We look for the share of In replaced by Lu that brings the formation energy of GaIn3O6 (R3) to -3.432 eV/atom, to within 0.080 eV/atom, calculating with MACE-MPA-0+D3(BJ) in MACE 0.3.16. Only the settings 0, 33.3, 66.7 and 100 % were available for the calculations.

The first run, at 33.3 %, gives -2.371 eV/atom. That is too high, and one run does not tell us which way to go, so a second run follows at 66.7 %. It gives -2.894 eV/atom. Still short of the target after a step in the right direction, we move on to 100 % and get -3.412 eV/atom. That is close enough to the target of -3.432 eV/atom, and the search stops after three runs.